The aim is to locate the biaxial strain in the (0001) plane for which the volume per atom of Ga2TeSe (P-6m2) comes to 27.18 Å³ within 0.07 Å³, using LDA in CP2K 2026.2. The calculations can only be done at -2.4, -1.2, 0, +1.2 and +2.4 %, not at values in between.

The first run, at 0 %, gives 26.50 Å³. Because stretching a crystal usually gives it more volume, a result that is too low points toward +2.4 %. Running that setting gives 27.16 Å³. This is close enough to the target of 27.18 Å³, and the search ends after two runs.